The question here is at which pressure the Poisson's ratio of K2Se (antifluorite) reaches 0.3527, within 0.0040. It is answered with PBEsol calculations in Quantum ESPRESSO. Calculations for this entry are available only at 0, 1, 2 and 3 GPa.

The opening run is made at 3 GPa and comes out at 0.3741.

Too high at the extreme setting, so the next run moves inward. At 1 GPa the result is 0.3226.

Taking a straight line through the previous two runs, the target falls at about 2.2 GPa, and the closest setting that can be used, 2 GPa, produces 0.3510.

This meets the target of 0.3527 within the tolerance, and the search is complete.